I look for the pressure that gives Si2SnCO8 (P3m1) a lattice parameter c of 8.721 Å, within 0.005 Å. Method: PET-OMat-S, run in UPET 0.3.1. I can only run the calculation at 0, 1.5, 3, 4.5 and 6 GPa.

At 1.5 GPa the result is 8.745 Å. I need to correct a value that is too high. Given that pressure usually shortens the lattice parameters, the setting to try is 3 GPa. It yields 8.720 Å. That is within the tolerance, so I stop here.